For Ge3N4 (Fd-3m), we look for the biaxial strain in the (001) plane that brings the band gap to 2.02 eV, allowing a tolerance of 0.01 eV. Each run is a PBE+D3(BJ) calculation in VASP. Keep in mind that runs are possible at -1.5, -0.75, 0, +0.75 and +1.5 % and at no other settings.

A first run at 0 % gives a value of 1.93 eV. We are too low so far, but one point alone does not show the direction. A run at +1.5 % gives 1.69 eV.

A straight line through the last two runs reaches the target at about -0.56 %. The nearest setting available is -0.75 %, which gives 2.02 eV. With this, the target of 2.02 eV is met within the tolerance, and we stop.

To close, the runs are set out below in the sequence in which they were done.

| strain (%) | band gap (eV) |
|---|---|
| 0 | 1.93 |
| 1.5 | 1.69 |
| -0.75 | 2.02 |